Using PET-OMAD-S as run in UPET 0.3.1, calculations are performed for Te (P3_121) at several values of the share of Te replaced by Se until its linear thermal expansion coefficient at 300 K lies within 1 ×10⁻⁶/K of 24 ×10⁻⁶/K. It should be kept in mind that the runs are restricted to the settings 0, 16.7, 50 and 83.3 %.

Starting at 16.7 %, the calculation returns 2 ×10⁻⁶/K. This is too low, and a single run does not show which way the setting should move, so a second run is made at 50 %. It gives 14 ×10⁻⁶/K. Drawing a straight line through the last two runs places the target near 78 %. The closest setting that can be used is 83.3 %, and there the result is 24 ×10⁻⁶/K. With this result the target of 24 ×10⁻⁶/K is met within the tolerance, and the search ends.

The following table gathers the runs described above and gives them in the order in which they were done.

| share replaced (%) | linear thermal expansion at 300 K (×10⁻⁶/K) |
|---|---|
| 16.7 | 2 |
| 50 | 14 |
| 83.3 | 24 |